At which share of S replaced by Te does the mean nearest-neighbour distance of NbWS4 (single layer) reach 2.414 Å? A deviation of 0.020 Å is allowed. The runs use PBEsol in Quantum ESPRESSO. The settings at which a calculation may be performed are restricted to 0, 25, 50, 75 and 100 %.

The first result is 2.517 Å. It comes from the run at 50 %. This is too high. One run does not show which way to go. So the second run is at 25 %. It gives 2.469 Å. The result came closer to the target. The next run moves further, to 0 %. It yields 2.411 Å. This result is within the tolerance. In total the search used three runs.